Task: find which of 9 crystals that contain hafnium has a volume per atom of 13.494 Å³, within 0.300 Å³. The volume per atom is calculated for one candidate at a time with PBEsol in the unnamed code.

The mean atomic mass of each candidate is already known:

```
candidate,mean atomic mass (u)
HfTiGe2 (P4/mmm),93
Hf2TiTaSi8 (Pm),68
HfTiO4 (Cmmm),48
Hf3W3C5 (Cm),104
Hf4BiAsP2 (P-6m2),132
ZrHfTi2N4 (P4mm),53
Sr2HfTiO6 (Pmm2),50
Hf3VO8 (C2/m),60
HfNbCN (P4/mmm),74
```

Among crystals that contain hafnium, earlier results show that a higher mean atomic mass mostly goes with a larger volume per atom. This guides the choice of candidates.

The search starts with Hf2TiTaSi8, whose volume per atom comes out as 15.064 Å³. The result lies above the target, so the search moves to a lower mean atomic mass. ZrHfTi2N4, at 53 u, gives 10.588 Å³. From a straight line through the last two runs, the target lies near a mean atomic mass of 63 u. Hf3VO8 (60 u) is nearest among the rest and gives 11.767 Å³. The search ended without a match. Based on the results so far and the search rule, the wanted crystal should have a mean atomic mass between 60 u and 68 u, but no untried candidate falls in that range. The closest result was that of Hf2TiTaSi8, at 15.064 Å³.